**Share of As replaced by Sb as a means of fixing the volume per atom of AlAs (NiAs type)**

Target: a volume per atom of 18.8 Å³ ± 0.3 Å³ for AlAs (NiAs type). Parameter varied: share of As replaced by Sb. Method: PBEsol, VASP 6.6.1. Calculations can be carried out at the following settings only: 0, 33.3, 66.7, 83.3 and 100 %.

First setting: 33.3 %. Result: 19.7 Å³.

The result lies above the target. A single run cannot indicate the direction of change, so a second is made at 83.3 %, returning 22.3 Å³.

Drawing a straight line through the two latest results puts the target near 16 %, so the next run is at 0 %. It gives 18.1 Å³.

At this point the search stops without success. The results for the adjacent settings 0 % and 33.3 % lie on either side of the target of 18.8 Å³, but neither is within the tolerance. Setting 0 % is the closer, with 18.1 Å³. Drawing a straight line between the two results gives about 15 % for the target.